**Al2GaInN4 (Pm): adjusting strain along [100] under uniaxial stress to reach a chosen mean nearest-neighbour distance**

Goal: find the strain along [100] under uniaxial stress at which the mean nearest-neighbour distance of Al2GaInN4 (Pm) reaches 1.930 Å, within 0.001 Å. We run PBEsol calculations in VASP. The setup allows runs at -0.75, 0, +0.75 and +1.5 % and at no other settings.

We begin with +1.5 %, which yields 1.934 Å. So far the value is too high, and stretching a crystal usually moves its atoms apart. This points to +0.75 % as the next setting. It gives 1.930 Å. The value is close enough to 1.930 Å, so the search closes after two runs.